Here is a search problem. For GaAl3N4 (P-43m), at which pressure does the maximum zone-centre phonon frequency without LO shift come to 763.46 cm⁻¹ within 4.00 cm⁻¹? The runs use r2SCAN in VASP. For this exercise, a calculation can be done at 0, 5, 10 and 20 GPa, but not in between or beyond these values.

Run one is at 20 GPa and yields 796.83 cm⁻¹. We began at one end of the range and got a value above the target. The search can only continue in one direction now. Trying 10 GPa gives 763.33 cm⁻¹.

This meets the target of 763.46 cm⁻¹ within the tolerance, which took two runs in all. An interpolation between the runs shows that exactly 763.46 cm⁻¹ would come at about 10.04 GPa.